Point defects in crystals that contain magnesium: selection by substitution energy

Among 13 point defects in crystals that contain magnesium, a crystal with a substitution energy of 0.899 eV ± 0.200 eV is sought. Candidates are calculated one by one with PBEsol in VASP 6.6.1.

Table: change in volume per atom of the candidates, from earlier calculations.

| candidate | crystal structure | defect | change in volume (%) |
|---|---|---|---|
| Mg3ZnS4 | Pm-3m | Ag-doped, cell of 32 atoms | 0.671 |
| Mg2TaPt3 | P4/mmm | Cd-doped, cell of 24 atoms | 0.867 |
| MgHgSe2 | R3m | Br-doped, cell of 28 atoms | 2.242 |
| Mg3Ag2Te4 | P-43m | Sb-doped, cell of 36 atoms | -0.214 |
| MgSc2S4 | spinel | Pb-doped, cell of 28 atoms | 2.159 |
| MgCd4O5 | C2/m | Au-doped, cell of 30 atoms | 0.738 |
| MgZnTe2 | R3m | Li-doped, cell of 28 atoms | 0.237 |
| MgO | rock salt | Sb-doped, cell of 32 atoms | 6.651 |
| MgZnCd4S6 | P3m1 | Ag-doped, cell of 48 atoms | -0.517 |
| MgIn2 | I4/mmm | Pb-doped, cell of 27 atoms | 2.063 |
| Y2Mg | R32 | Sc-doped, cell of 24 atoms | -1.167 |
| MgCdSeS | Pmm2 | Sb-doped, cell of 24 atoms | 2.368 |
| Mg2Cd3Ag3 | P-6m2 | Au-doped, cell of 24 atoms | -1.123 |

Earlier results for point defects in crystals that contain magnesium show that those with a larger change in volume per atom mostly have a higher substitution energy. This guides the choice of candidates. The search begins with Sb-doped MgO, for which the calculated substitution energy is 8.468 eV. The value is above the target. The next candidate, Li-doped MgZnTe2, has a smaller change in volume per atom (0.237 %) and gives 0.034 eV. The straight line through the two latest results reaches the target near a change in volume per atom of 0.895 %. The nearest candidate left is Cd-doped Mg2TaPt3, at 0.867 %, which gives 0.858 eV. This is within the tolerance of the target, so this crystal is the one sought.